### Choice of biaxial strain in its plane for a target film height in ReMoS4 (single layer)

Problem: at which biaxial strain in its plane does the film height of ReMoS4 (single layer) reach 3.18 Å, within 0.01 Å? Calculations with optB88-vdW in CP2K answer this. Runs can be carried out at 0, +1, +2 and +4 % and at no other setting.

At +4 %, the first run yields 3.09 Å.

The first run used a setting at one end of the range, and its value was too low. Only settings on one side remain, so the next run uses +2 %. It gives 3.18 Å.

The result lies within the tolerance, and the search stops here, after two runs.